### Adjustment of pressure to reach the required lattice parameter a of AlCu2Au (Heusler)

Target: a lattice parameter a of 5.997 Å for AlCu2Au (Heusler), tolerance 0.005 Å. Variable: pressure. Calculations: PBE in the unnamed plane-wave code. The accessible settings are limited to 0, 2.5, 5 and 7.5 GPa.

Starting at 0 GPa, the calculation gives 6.098 Å. The current value is too high. Since pressure usually shortens the lattice parameters, the next run uses 2.5 GPa. It gives 6.062 Å. From a straight line through the two latest results, the target falls at roughly 7.0 GPa. The closest available setting is 7.5 GPa. It yields 5.999 Å. The result meets the target of 5.997 Å within tolerance. The search ends after three runs.

The table below lists every run described above, in order of execution.

| pressure (GPa) | a (Å) |
|---|---|
| 0 | 6.098 |
| 2.5 | 6.062 |
| 7.5 | 5.999 |